Our target is a maximum zone-centre phonon frequency without LO shift of 865.5 cm⁻¹, within 20.0 cm⁻¹, among 11 crystals of space group Cmmm. The maximum zone-centre phonon frequency without LO shift is calculated one crystal at a time with LDA in GPAW.

For reference, these are the volumes per atom of the candidates from earlier calculations.

| candidate | volume per atom (Å³) |
|---|---|
| TaSi | 15.1 |
| GePbO4 | 11.4 |
| TiMo | 15.0 |
| HfGeO4 | 10.7 |
| TiSiO4 | 8.9 |
| NbMo | 15.9 |
| NbW | 16.0 |
| WMo | 15.2 |
| ZnAg3 | 15.4 |
| ZrSi | 17.1 |
| NbSi | 15.1 |

We can use a trend from earlier results. For crystals of space group Cmmm, the maximum zone-centre phonon frequency without LO shift is mostly lower where the volume per atom is larger. First up is TiMo, with a maximum zone-centre phonon frequency without LO shift of 240.2 cm⁻¹. The value is too low. Going to a smaller volume per atom, the next candidate is TiSiO4 at 8.9 Å³, giving 870.2 cm⁻¹. So this is the crystal we wanted, and the search ends here.